The task is to set the biaxial strain in the (001) plane so that the density of CaSiO3 (cubic perovskite) is 4.33 g/cm³, give or take 0.01 g/cm³. We use PBEsol calculations in ABINIT 10.8.3. Only the following settings are possible for the runs: -2.25, -1.5, -0.75 and 0 %.

We begin with a run at 0 %. It gives 4.25 g/cm³.

The result was too low, so the setting had to change. From physics, stretching a crystal usually lowers its density. This points to -1.5 %, which gave 4.33 g/cm³.

This is within the tolerance of the target, so the search ends.